### Choosing the biaxial strain in the (001) plane at which LuIr (CsCl type) attains a required mean nearest-neighbour distance

At which biaxial strain in the (001) plane does the mean nearest-neighbour distance of LuIr (CsCl type) reach 2.8975 Å, to within 0.0010 Å? Calculations with r2SCAN in VASP are used to find out. Calculations can be run only at the following settings: -0.5, 0, +0.5 and +1 %.

A first calculation at 0 % yields 2.8945 Å. The value so far is too low. Since stretching a crystal usually moves its atoms apart, the next setting to try is +0.5 %, which gives 2.9004 Å. The search ends without a setting that fits. Between 0 % and +0.5 %, which sit next to each other among the available settings, the results bracket 2.8975 Å but both miss the tolerance. The nearer one is +0.5 %, giving 2.9004 Å, and a straight-line estimate places the target at about +0.25 %.